To find the strain along [010] under uniaxial stress at which the volume per atom of TiNbSi2 (Immm) is 14.67 Å³, within 0.01 Å³, I ran a series of calculations with PBEsol in the unnamed code. The settings open to us are -3.6, -2.4, -1.2 and 0 %, and no other values can be run.

At 0 %, the first calculation came out at 14.86 Å³.

The value so far was too high, and since stretching a crystal usually gives it more volume, the next setting had to lie on the side that corrects this. I chose -1.2 %, which gave 14.76 Å³.

A linear estimate from the last two runs gives roughly -2.3 %, and since -2.4 % is the nearest available setting, I ran that and obtained 14.67 Å³.

Since this lies within the tolerance, the search was complete after three runs.